The minimum optical phonon frequency across crystals that contain magnesium and a match to the target

I went looking among 12 crystals that contain magnesium for one with a minimum optical phonon frequency of 46 cm⁻¹ (tolerance 3 cm⁻¹), running UPET 0.3.1 with PET-OMat-S on one candidate after another. From earlier calculations, the bulk modulus of each candidate is already known:

| candidate | structure | bulk modulus (GPa) |
|---|---|---|
| MgZnCd2Se4 | Cm | 46 |
| CaMg2AsP | P3m1 | 52 |
| MgGaInO4 | Imma | 140 |
| MgZn4Te2Se3 | R3m | 47 |
| Mg4SiSn3P8 | P3m1 | 51 |
| MgBe3Se2S2 | R3m | 68 |
| Mg6AuSb | Amm2 | 41 |
| Mg8Te3SeS4 | P3m1 | 43 |
| MgS | wurtzite | 55 |
| Mg3Zn2CdSe6 | P3m1 | 47 |
| Mg4SnSe3S2 | R-3m | 62 |
| Li2MgGe2Pb | R3m | 37 |

For crystals that contain magnesium, previous results suggest that a higher bulk modulus tends to mean a higher minimum optical phonon frequency, and I picked candidates accordingly.

I started with MgBe3Se2S2, whose minimum optical phonon frequency came out at 50 cm⁻¹. The result exceeded the target, and a candidate with a lower bulk modulus was chosen, Mg4SnSe3S2 at 62 GPa. This gave 52 cm⁻¹. This didn't follow the rule: Mg4SnSe3S2 took me further from the target. Evidently bulk modulus doesn't decide everything, so I continued. Since the value was above the target, the search moved to a lower bulk modulus with CaMg2AsP, at 52 GPa, which gave 130 cm⁻¹. The result for CaMg2AsP moved away from the target, against the rule of thumb, so the bulk modulus clearly isn't all that counts. I carried on with the search. With the result above the target, we chose Li2MgGe2Pb, which had a lower bulk modulus at 37 GPa, and got 46 cm⁻¹. So this is the crystal I was looking for, and I stopped after four runs.